# Crystals that contain carbon: screening by effective electron mass

The effective electron mass of 11 crystals that contain carbon is calculated one candidate at a time, with PBEsol in VASP, until one comes within 0.03 mₑ of 0.37 mₑ.

Earlier calculations give the following values of minimum direct gap for the candidates.

| candidate | structure | minimum direct gap (eV) |
|---|---|---|
| Al5Ga5C6N2 | P3m1 | 1.005 |
| MgGeCS | Pmm2 | 0.622 |
| K2La2SiC3O12 | Pm | 3.347 |
| HfSi2C3 | P6_3mc | 0.897 |
| SrAs2C | R-3m | 0.628 |
| CaSe3C | R-3c | 1.081 |
| GeCO4 | P2_1 | 3.808 |
| Hf2CN4 | P-3m1 | 2.647 |
| CO2 | Ima2 | 7.106 |
| ZnCO3 | R-3c | 4.539 |
| Si8GeSnC10 | Pm | 1.000 |

For crystals that contain carbon, a larger minimum direct gap has in earlier results usually been accompanied by a larger effective electron mass. The next candidate was selected accordingly.

1. K2La2SiC3O12 is calculated first and gives 1.01 mₑ.
2. This result is too high, so a crystal with a smaller minimum direct gap is taken next: MgGeCS, with 0.622 eV. It gives 0.37 mₑ.

This crystal is therefore the one sought.